The task is to find the biaxial strain in the (111) plane at which the volume per atom of MgSe (rock salt) reaches 20.79 Å³, within 0.05 Å³. This is answered by calculations with MACE-MPA-0 in MACE. Calculations can be carried out only at the following settings: -1.2, 0, +1.2 and +2.4 %.

At +1.2 %, the first calculation yields 21.16 Å³.

With the value too high, the choice of the next setting follows from physics: stretching a crystal usually gives it more volume. The run at 0 % gives 20.80 Å³. This lies within the tolerance of the target value, and no further runs are needed.